For Si2GeSnO8 (Pm), we search for the biaxial strain in the (100) plane that gives a density of 5.675 g/cm³ within 0.006 g/cm³. The calculations use PBEsol in VASP. Calculations are possible at -2.25, -1.5, -0.75 and 0 % and at no intermediate or further settings.

The first run, at −0.75 %, gives 5.639 g/cm³.

The value so far is too low. Since stretching a crystal usually lowers its density, the next run moves to −1.5 %, which gives 5.677 g/cm³. The value falls within the tolerance, and the search concludes here.